## Search among crystals of space group I4/m for a specified band gap

This memo reports a search among 11 crystals of space group I4/m for one with a band gap of 3.590 eV, to within 0.200 eV. Candidates are calculated one after another with HSE06@PBE using GPAW 26.7.0. The crystal structures had been relaxed with r2SCAN before these calculations. For guidance, the table gives the already known mean atomic mass of every candidate.

| candidate | mean atomic mass (u) |
|---|---|
| Sr2MgWO6 | 47.9 |
| Sr2CaWO6 | 49.5 |
| Ca2NbBiO6 | 47.8 |
| Sr2TaInO6 | 56.7 |
| Sr2NbBiO6 | 57.3 |
| Ca2TaInO6 | 47.2 |
| Ba2NbBiO6 | 67.3 |
| Ga2Te5 | 111.1 |
| Ba2WPbO6 | 76.2 |
| YIn4N5 | 61.8 |
| Sr2HfSnO6 | 56.8 |

For crystals of space group I4/m, earlier results link a higher mean atomic mass to a smaller band gap in most cases. The choice of candidates follows that trend.

First up is Ca2TaInO6, at 5.736 eV. That is too high, so a crystal with a higher mean atomic mass is next: Ba2NbBiO6, with a mean atomic mass of 67.3 u. It gives 3.556 eV. This is the crystal the search was looking for, so it ends here.